## A search over biaxial strain in the (110) plane for a target volume per atom of FeNiPt2 (P4/mmm)

Using MACE-MPA-0 in MACE, we look for the biaxial strain in the (110) plane at which the volume per atom of FeNiPt2 (P4/mmm) comes to 14.35 Å³, with a tolerance of 0.03 Å³. We can only run the calculations at 0, +1, +2 and +3 %.

The first run, at +2 %, gives 14.14 Å³.

The current value is too low, and stretching a crystal usually gives it more volume. The next setting is therefore +3 %. It returns 14.34 Å³.

This lies within the tolerance of the target, so the search ends after two runs.